There are 10 crystals that contain magnesium to choose from. We want one with a maximum zone-centre phonon frequency without LO shift of 320.9 cm⁻¹, give or take 10.0 cm⁻¹. Each candidate is calculated in turn with PET-OMat-S in UPET 0.3.1.

The volume per atom of every candidate is already known from earlier calculations. Here they are.

```
candidate   structure  volume per atom (Å³)
Li2Y2MgSn       P-6m2                  24.4
Mg2ZnN2         P-3m1                  11.6
MgV2SnO8         Amm2                  12.6
MgZn2HgTe4      P-4m2                  32.5
MgHfAs2         I-42d                  28.0
MgSe        rock salt                  20.9
MgHg5S6            Cm                  26.3
Mg4ZnTe3S2        R3m                  28.7
MgZr4AlC2       P-6m2                  18.2
Mg5TeSe2S2        R3m                  26.7
```

Earlier results for crystals that contain magnesium show a pattern. Those with a larger volume per atom mostly have a lower maximum zone-centre phonon frequency without LO shift. This guides the choice of the next candidate. The first candidate is MgHfAs2. Its maximum zone-centre phonon frequency without LO shift comes out at 240.6 cm⁻¹. The result is below the target. We turn to a crystal with a smaller volume per atom: Li2Y2MgSn, at 24.4 Å³. Its result is 364.6 cm⁻¹. Fitting a straight line to the last two results gives a volume per atom of about 25.7 Å³. So MgHg5S6 is next, at 26.3 Å³. Its result is 316.1 cm⁻¹. That matches the target of 320.9 cm⁻¹. The search ends here, after three runs.